We seek the biaxial strain in the (10-10) plane for which the calculated volume per atom of Cd3SeS2 (P3m1) equals 25.459 Å³ within 0.030 Å³. All runs use PBEsol in GPAW. The setting can take only the values -3, -2, -1 and 0 %, and each run uses one of these.

We begin at 0 %, which yields 25.704 Å³. Result so far: too high. Physical basis for the next step: stretching a crystal usually gives it more volume. Next setting: -2 %, giving 25.252 Å³.

A straight line through the last two runs reaches the target at about -1.1 %. The nearest available setting is -1 %, which gives 25.479 Å³. This is within the tolerance, so the search ends.